Target: a volume per atom of 15.028 Å³ for Al2Cu (I4/mcm), within 0.030 Å³. Variable: biaxial strain in the (001) plane. Method: PBEsol in VASP. The available settings are limited to 0, +0.8, +1.6 and +2.4 %.

First run, at 0 %: 14.478 Å³. The result so far is too low, and stretching a crystal usually gives it more volume. This points to +1.6 %, which gives 14.832 Å³. By a linear estimate the target lies at about +2.49 %. The next run is at the nearest available setting, +2.4 %: 15.033 Å³. The target was 15.028 Å³. This result is within tolerance, and the search stops here.

All runs described above are listed below in the order performed.

\begin{tabular}{lr}
\hline
strain (\%) & volume per atom (Å³) \\
\hline
0 & 14.478 \\
1.6 & 14.832 \\
2.4 & 15.033 \\
\hline
\end{tabular}